## A target net spin moment per atom among elemental crystals

The task is to find, among 14 elemental crystals, one whose net spin moment per atom is 7.50 μB, within 0.30 μB. Candidates are calculated one after another with PBE in VASP 6.6.1.

The table below lists the mean nearest-neighbour distance for each candidate, taken from earlier calculations.

| candidate | structure | mean nearest-neighbour distance (Å) |
|---|---|---|
| Co | Fmmm | 2.3918 |
| Co | P6_3/mmc | 2.4787 |
| Ni | I4/mmm | 2.4815 |
| Mn | I4/mmm | 2.5111 |
| Tm | hcp | 3.6378 |
| Ir | bcc | 2.6978 |
| Gd | hcp | 3.5942 |
| Gd | bcc | 3.5024 |
| Fe | I4/mmm | 2.4188 |
| Co | I4/mmm | 2.4333 |
| Sm | hcp | 3.7711 |
| Fe | Fd-3m | 2.4708 |
| Sm | R-3m | 3.7736 |
| Mn | Fmmm | 2.4277 |

Earlier results for elemental crystals show that those with a larger mean nearest-neighbour distance mostly have a larger net spin moment per atom. We use this to guide the choice.

Candidate one: Co (P6_3/mmc). Result: 1.62 μB. Because the result is too low, Gd (hcp) is calculated next. Its mean nearest-neighbour distance of 3.5942 Å is larger, and it yields 7.68 μB. This crystal meets the target, and the search ends after two runs.